## Among crystals of space group Cm, one with the right maximum zone-centre phonon frequency without LO shift

The search covers 10 crystals of space group Cm, looking for one with a maximum zone-centre phonon frequency without LO shift of 566 cm⁻¹, within 20 cm⁻¹. Each candidate is calculated separately with PET-MAD-S 1.6 in UPET 0.3.1. The following table lists the volume per atom of the candidates, known from earlier calculations.

```
candidate,volume per atom (Å³)
ZrHf2TiN4,11.29
Si3Ge2PbC2,18.47
Ge3Sn5Pb2,32.76
Si9Ge5,21.02
W4Si5Ge3,13.98
Zr5HfC3N3,12.47
Al3GaSb3N,23.43
SrHfP6,19.44
Cd10TeSe8S,29.05
CaMg2CdS4,25.33
```

A pattern from earlier results for crystals of space group Cm helps here: those whose volume per atom is larger mostly have a maximum zone-centre phonon frequency without LO shift that is lower.

The first candidate is W4Si5Ge3, with a maximum zone-centre phonon frequency without LO shift of 412 cm⁻¹.

The result is too low. Aiming higher, we pick a candidate with a smaller volume per atom, namely ZrHf2TiN4 with 11.29 Å³, and obtain 559 cm⁻¹.

The value lies within the tolerance, which makes this crystal the answer to the search.